## Reaching a target density in Bi2SO2 (Pnnm) by varying the pressure

We want the pressure at which Bi2SO2 (Pnnm) has a density of 10.3 g/cm³. A deviation of up to 0.1 g/cm³ is acceptable. The calculations use r2SCAN in the unnamed plane-wave code. Only the settings 0, 4, 8, 12 and 16 GPa are open to us.

First run: at 0 GPa, the result is 8.9 g/cm³.

At this point the value is too low. A known fact helps here: pressure raises the density. It points the search toward 4 GPa. The value for 4 GPa is 9.4 g/cm³.

Draw a straight line through the last two results. It meets the target near 11.2 GPa. We run the nearest setting, 12 GPa, and get 10.0 g/cm³.

By a linear estimate, the target lies at about 16.0 GPa. The nearest setting available is 16 GPa, which yields 10.3 g/cm³.

The target was 10.3 g/cm³. This result lies within the tolerance, so we stop after four runs.